The question here is simple: which share of Mg replaced by Ca gives MgSe (rock salt) a density of 3.862 g/cm³, to within 0.020 g/cm³? We answer it step by step with r2SCAN calculations in VASP. Runs are possible at 0, 25, 50, 75 and 100 %, and at no other settings in between or beyond these.

We begin at 75 %, which gives 3.829 g/cm³.

This is below the target. To see which way to move, we need a second run, so we try 100 % and get 3.766 g/cm³.

That step took us away from the target, so the next run is at 25 %, on the other side. This gives 4.037 g/cm³.

Since the target falls between the values at 25 % and 75 %, the next run is at 50 %, in between. This gives 3.917 g/cm³.

The search stops here without a setting that works. For 50 % and 75 %, which sit side by side among the available settings, the results lie either side of 3.862 g/cm³ but both fall outside the tolerance. The better of the two is 75 %, at 3.829 g/cm³. A straight line between them crosses the target at about 66 %.